# Screening of crystals of space group Cm for a target density

The task was to find which of 12 crystals of space group Cm had a density of 5.09 g/cm³, within 0.30 g/cm³. The density was calculated with LDA in VASP 6.6.1 for one candidate at a time.

For all candidates, the mean atomic mass was already available, as shown in the table.

| candidate | mean atomic mass (u) |
|---|---|
| Al3In3Sb5P | 88.8 |
| NiCuRh2 | 82.0 |
| Cd6TeSe5 | 99.7 |
| Cd6Te3SeS2 | 100.0 |
| Cs2Hg2Sb2SeS5 | 95.8 |
| GaAlAs2 | 61.6 |
| ScAl2N3 | 23.5 |
| Hg7Te5S2 | 150.4 |
| Sc2AlGaO6 | 28.3 |
| VCd2AsO7 | 42.1 |
| NiCuRu2 | 81.1 |
| Y3AlGaIn3N8 | 51.2 |

For crystals of space group Cm, earlier results had shown that a higher mean atomic mass mostly went with a higher density. The next candidate was chosen with this in mind. First, ScAl2N3 was calculated, giving a density of 3.44 g/cm³. To bring the value up, a candidate with a higher mean atomic mass was needed. The choice was VCd2AsO7, at 42.1 u, and its result was 5.19 g/cm³. This was the crystal that was being looked for, so the search ended.